A crystal with an effective hole mass of 0.5 mₑ, within 0.1 mₑ, was searched for among 13 crystals that contain silicon. To this end, the effective hole mass was computed with GPAW, using GLLB-SC, for one candidate at a time. Prior to these calculations, all structures were relaxed at the r2SCAN level.

For each candidate, the band gap obtained in earlier calculations is summarized in the table below.

| candidate | structure | band gap (eV) |
|---|---|---|
| Si14GeSn | P-42m | 0.619 |
| SiSn3O8 | C2/m | 3.529 |
| Si2GeO6 | C2/c | 6.476 |
| Si3SnC2 | P321 | 1.436 |
| SiSn | zinc blende | 0.984 |
| Si8GeSn3 | C2 | 0.648 |
| Si3SnO8 | Cmmm | 6.156 |
| HfTiSi2O8 | Pmmm | 3.522 |
| SiGe3O8 | P2 | 4.803 |
| Si2Ge2Sn | Cm | 0.546 |
| Si6SnC5 | P31m | 1.253 |
| Si2SnC3 | P6_3mc | 2.070 |
| Si3SnO8 | C2/m | 6.093 |

Among crystals that contain silicon, a larger band gap has been found in earlier results to go mostly with a larger effective hole mass, and the selection was guided accordingly.

1. The first candidate was Si8GeSn3, for which an effective hole mass of 0.2 mₑ was obtained.
2. As the value was too low, Si3SnC2 was taken next because of its larger band gap of 1.436 eV. A value of 0.3 mₑ was obtained.
3. According to a linear estimate, the target corresponded to a band gap of about 3.012 eV. The next candidate was HfTiSi2O8 (3.522 eV), which gave 2.4 mₑ.
4. Since the value exceeded the target, Si2SnC3, with a smaller band gap of 2.070 eV, was calculated next, yielding 0.5 mₑ.

Agreement within the tolerance was thereby obtained, and the search among the crystals was ended after four runs.